# Matching the elastic constant C11 to a target across crystals with the antifluorite structure

Which of 12 crystals with the antifluorite structure has an elastic constant C11 of 119 GPa, within 4 GPa? The elastic constant C11 is calculated with PET-MAD-S 1.6 in UPET, one candidate at a time. The candidates and their formation energies, as obtained in earlier calculations:

```
candidate  formation energy (eV/atom)
Zn2Pt                         -0.4219
Al2Pd                         -0.6165
Zn2Ge                          0.0624
In2Pb                          0.1000
Ag2Pb                          0.3251
In2Pt                         -0.6077
In2Ge                          0.1261
Ga2Au                         -0.2404
Zn2Si                          0.1436
Mg2Sb                         -0.2775
Mg2Ge                         -0.3567
Zn2Sn                          0.1503
```

Earlier results for crystals with the antifluorite structure show that those with a higher formation energy mostly have a lower elastic constant C11. This guides the choice of candidates. First run: Zn2Pt, giving 127 GPa. The value exceeds the target, so the next candidate has a higher formation energy. Mg2Ge, at -0.3567 eV/atom, gives 119 GPa. This crystal is the one sought, and the search ends here.